At what biaxial strain in the (001) plane is the volume per atom of AlCu3Ag3Sn (Pm) equal to 16.02 Å³, within 0.01 Å³? MACE-MPA-0 calculations in MACE give the answer. The available settings are 0, +1.2, +2.4 and +3.6 %, and no others can be run.

The first run, at +2.4 %, gives 16.11 Å³.

The current value is too high. It is known that stretching a crystal usually gives it more volume. This points to 0 %, and the run there gives 16.02 Å³. The target is met at 0 %, with 16.02 Å³.